This search targets a band gap of 3.722 eV, within 0.100 eV, among 10 crystals of two elements. Each candidate is calculated separately with r2SCAN in Quantum ESPRESSO. All structures had been relaxed with PBE prior to these calculations. The following table gives the known mean atomic mass of every candidate.

| candidate | mean atomic mass (u) |
|---|---|
| LiC (Immm) | 9.5 |
| CoRu (R-3m) | 80.0 |
| CsAu (CsCl type) | 164.9 |
| ScN (WC type) | 29.5 |
| WMo (Cmmm) | 139.9 |
| MgS (rock salt) | 28.2 |
| TaMo (Cmmm) | 138.4 |
| TiN (rock salt) | 30.9 |
| NaSi (I4_1/acd) | 25.5 |
| V3Pt (Pm-3n) | 87.0 |

Earlier results for crystals of two elements show that a higher mean atomic mass mostly goes with a smaller band gap, which guides the choice of candidates.

Starting with CoRu, we obtain a band gap of 0.000 eV.

This is too low, so a crystal with a lower mean atomic mass follows: LiC, with 9.5 u. It gives 3.785 eV.

The search concludes with this crystal, which matches the target.